Goal: find a crystal among 14 crystals that contain iron with a net spin moment per atom of 0.66 μB ± 0.05 μB. Each candidate gets its own LDA run in SIESTA. All structures come from an earlier relaxation with r2SCAN. Earlier calculations give the density of states near the Fermi level of every candidate, listed below.

```
candidate,structure,DOS within 0.2 eV of the Fermi level (states/eV per atom)
FeCo4Ni4,I4/mmm,1.07
MnFe3,Cu3Au type,1.73
Ba2NbFeO6,P4/mmm,0.26
TaFePb2O6,P4/mmm,0.31
Sr2TaFeO6,P4/mmm,0.27
FeRuBi2O6,C2/m,0.71
Ca2TaFeO6,P4/mmm,0.28
Fe5Ni2Pd2Pt,P4mm,0.81
TiAlFe2,Heusler,0.91
CaFeSbF,P4/nmm,0.30
FeNi6Pd,P4/mmm,1.20
FeCo3Ni,R3m,1.24
HfFe2PbO6,R32,0.62
SrHfFe2O6,R32,0.61
```

Past results on crystals that contain iron point one way. A higher density of states near the Fermi level usually comes with a larger net spin moment per atom, and that helps decide what to try.

1. I started with FeNi6Pd, which gives a net spin moment per atom of 0.83 μB.
2. That's too high, so next is a crystal with a lower density of states near the Fermi level: FeCo4Ni4, at 1.07 states/eV per atom. It gives 1.27 μB.
3. Against the rule of thumb, FeCo4Ni4 moved away from the target. Density of states near the Fermi level is a guide, not the whole story. We're over the target, so the next candidate should have a lower density of states near the Fermi level. HfFe2PbO6 has 0.62 states/eV per atom, and it comes out at 0.72 μB.
4. The last two results, joined by a straight line, point to a density of states near the Fermi level of about 0.57 states/eV per atom. Among the candidates left, SrHfFe2O6 is nearest, with 0.61 states/eV per atom, and gives 0.68 μB.

That matches the target of 0.66 μB, and the search is done after four runs.